This search runs through 15 crystals of three elements, one LDA calculation in SIESTA at a time, until an effective hole mass of 0.40 mₑ, within 0.03 mₑ, turns up. The atomic positions and cell shapes are relaxed beforehand with r2SCAN+D3(BJ).

The table below shows the band gap of every candidate, taken from earlier calculations.

| candidate | band gap (eV) |
|---|---|
| Ga2InSe3 (Cm) | 0.48 |
| Sb4Se3S3 (Pm) | 0.85 |
| HgPbTe2 (R3m) | 0.41 |
| CdSe4S (Pmn2_1) | 0.56 |
| Hg4Se3S (Cm) | 0.97 |
| Hf2Se3S (Pm) | 0.45 |
| W3MoS8 (Imm2) | 0.90 |
| Sb4Se3S3 (Pmn2_1) | 0.88 |
| W4Se5S3 (P3m1) | 0.66 |
| ZrHf4Se10 (C2/m) | 0.40 |
| ZrHf3Se8 (P-1) | 0.36 |
| W3MoS8 (P-6m2) | 0.85 |
| Hf3Se5S (P31m) | 0.53 |
| W4Se7S (R3m) | 1.00 |
| Mo4Se7S (Pm) | 0.78 |

Earlier data on crystals of three elements suggest that the band gap and the effective hole mass rise together: a larger band gap mostly comes with a larger effective hole mass. The choice of candidates follows this.

For W3MoS8 (Imm2), the first candidate, the calculation returns 0.69 mₑ. Since the value lies above the target, we choose W4Se5S3 for its smaller band gap, 0.66 eV. Its result is 0.84 mₑ. W4Se5S3 goes the wrong way, which shows that the band gap alone does not decide the outcome. We carry on. To bring the value down, we try ZrHf3Se8, with a band gap of 0.36 eV, which is smaller. It returns 0.28 mₑ. A linear estimate places the target at a band gap of about 0.42 eV. The candidate nearest to that is HgPbTe2, at 0.41 eV, and it gives 0.40 mₑ. This is the crystal the search is after, found after four runs.